Here the search runs over 12 films that contain mercury: the aim is an ionisation energy of 5.93 eV, within 0.03 eV, and each candidate is calculated on its own with PBE in VASP. Here are the candidates alongside their band gap, as found in earlier calculations.

\begin{tabular}{lrrr}
\hline
candidate & crystal structure & film & band gap (eV) \\
\hline
ZnHgS2(11-20) & P3m1 & 6.0 Å & 1.787 \\
AlInHgO4(11-20) & R3m & 6.7 Å & 1.142 \\
HgSe(110) & zinc blende & 4.4 Å & 1.117 \\
HgWTeO6(100) & P-42\_1m & 5.3 Å & 2.991 \\
Cd4HgS5(100) & I-4m2 & 8.4 Å & 1.360 \\
HgSnCO(11-20) & R3m & 3.6 Å & 0.726 \\
MgHgS2(11-20) & R3m & 8.3 Å & 1.708 \\
CdHgS2(11-20) & P3m1 & 8.4 Å & 1.350 \\
HgZnTe2(11-20) & P3m1 & 9.0 Å & 1.197 \\
Cu2HgI4(101) & I-42m & 11.1 Å & 0.952 \\
CdHg4TeSe4(010) & Imm2 & 9.0 Å & 0.569 \\
ZnCdHgS3(010) & Cm & 8.1 Å & 1.439 \\
\hline
\end{tabular}

Looking at earlier results for films that contain mercury, a larger band gap generally comes with a higher ionisation energy. This trend, limited to films that contain mercury, shapes the search. Beginning with ZnHgS2(11-20), we obtain an ionisation energy of 6.01 eV. That is too high, so the next candidate should have a smaller band gap: MgHgS2(11-20), with 1.708 eV. It gives 6.12 eV. Contrary to the rule of thumb, MgHgS2(11-20) takes us further from the target, a reminder that the band gap is not the whole story. We carry on. To bring the value down, the next choice has a smaller band gap: ZnCdHgS3(010), at 1.439 eV, giving 5.91 eV. This crystal is the one the search set out to find.